Aim of this series: the pressure giving SbAsTe2S (R3m) a lattice parameter c of 28.2508 Å within 0.0700 Å, found from runs with r2SCAN+rVV10 in VASP. We could run the calculations at 0, 1, 2, 3 and 4 GPa, and at no other settings.

Started at 0 GPa. Result: 29.4867 Å.
The value so far was too high. Since pressure usually shortens the lattice parameters, the next run used 1 GPa, on the side this pointed to, and gave 28.9506 Å.
A linear estimate placed the target at about 2.3 GPa. The run was made at 2 GPa instead, as the nearest possible setting, and gave 28.5637 Å.
The last two results, joined by a straight line, put the target near 2.8 GPa. The next run was at 3 GPa, the closest available, and gave 28.2548 Å.
That met the target within the tolerance. The search was closed after four runs.

The runs were as follows, in the order they were done.

<table>
<tr><th>pressure (GPa)</th><th>c (Å)</th></tr>
<tr><td>0</td><td>29.4867</td></tr>
<tr><td>1</td><td>28.9506</td></tr>
<tr><td>2</td><td>28.5637</td></tr>
<tr><td>3</td><td>28.2548</td></tr>
</table>